At what pressure does the Fermi velocity of AlCu2Ag (F-43m) come to 12.531 ×10⁵ m/s, within 0.005 ×10⁵ m/s? The runs below, done with PBEsol in VASP, answer this. Keep in mind that we can run it at 0, 1.5, 3 and 6 GPa, and at no other setting.

The first run, at 0 GPa, gave 12.503 ×10⁵ m/s. The first run was at one end of the available settings, and its result came out too low. That leaves only the settings on one side, so the next run used 3 GPa, which gives 12.560 ×10⁵ m/s. Going by a straight line through the last two points, the target should be reached near 1.5 GPa. The nearest available setting, 1.5 GPa, gave 12.532 ×10⁵ m/s. That meets the target within the tolerance, so there was no need to go further. In all, the search used three runs.